## A wanted density of states near the Fermi level sought among crystals that contain tantalum

The search concerns 16 crystals that contain tantalum, of which one with a density of states near the Fermi level of 0.153 states/eV per atom (within 0.010 states/eV per atom) is wanted. Each density of states near the Fermi level is calculated separately with HSE06 in the unnamed code. The geometries were taken from an earlier relaxation with r2SCAN.

Each candidate is listed below with its mean atomic mass, known in advance.

| candidate | mean atomic mass (u) |
|---|---|
| ZrTaV2Ge2 (P4mm) | 87 |
| Ti3TaC4 (Pm-3m) | 47 |
| Ta3Cu2 (I4/mmm) | 134 |
| Ti2Ta3 (I4/mmm) | 128 |
| TaPt6Mo (P-6m2) | 181 |
| Ta3CN2 (Amm2) | 97 |
| ZrTaMoSi6 (P2) | 60 |
| TiTaAlW (P4mm) | 110 |
| Ta2NbW5 (I4/mmm) | 172 |
| TaSi2 (P6_422) | 79 |
| TiTaAlC (P-6m2) | 67 |
| Ta2NbWSi4 (Pmm2) | 94 |
| TaGe (Cmcm) | 127 |
| TiTa2Si6 (C222) | 64 |
| TaMoO4 (Cmmm) | 57 |
| Ti2Ta2VN5 (P-6m2) | 58 |

Earlier results for crystals that contain tantalum show that a higher mean atomic mass mostly goes with a higher density of states near the Fermi level. This is used to guide the choice.

The search starts with TiTaAlC, giving 0.258 states/eV per atom. The result exceeds the target, and a candidate with a lower mean atomic mass is therefore chosen, namely TaMoO4 (57 u). It yields 0.434 states/eV per atom. Against the rule of thumb, the result for TaMoO4 lies further from the target, so other factors besides the mean atomic mass must play a role. The search continues. As the value is too high, Ti3TaC4 is calculated next, its mean atomic mass being lower at 47 u. The result is 0.153 states/eV per atom. The crystal sought is thus found after three runs.